## Finding the pressure that gives TaVSi2 (Pmmm) a chosen lattice parameter a

At what pressure does the lattice parameter a of TaVSi2 (Pmmm) reach 3.4297 Å, to within 0.0050 Å? We answer this with calculations using PBE in CP2K. We can carry out runs at 0, 5, 10 and 20 GPa and at no other settings.

At 20 GPa, the starting point, the result is 3.3267 Å.

So far the value is too low. Physics gives a clear hint here: pressure usually shortens the lattice parameters. Following that hint, we move to 5 GPa and obtain 3.3999 Å.

A straight line through the last two runs reaches the target at about -1.1 GPa. The nearest setting available is 0 GPa, which gives 3.4319 Å.

This is within the tolerance, and the search ends here after three runs.